## Which biaxial strain in the (001) plane gives TiPtSn (half-Heusler) the desired in-plane stress

The goal is an in-plane stress of -3.0 GPa for TiPtSn (half-Heusler), within 0.6 GPa. We vary the biaxial strain in the (001) plane and calculate with PBEsol in SIESTA 5.4.2. Calculations are available only at -3, -1.5, +1.5 and +3 %.

The search begins at +3 %, with a result of 6.1 GPa.

Because more stretching needs more tensile stress, a result that is too high points to +1.5 %. That setting gives 3.1 GPa.

A straight line through the last two points meets the target near -1.5 %. We take -1.5 %, the nearest setting, which gives -3.2 GPa.

The result lies within the tolerance. The search ends after three runs.

The table below lists all runs in the order in which they were made.

```
strain (%)  in-plane stress (GPa)
3                             6.1
1.5                           3.1
-1.5                         -3.2
```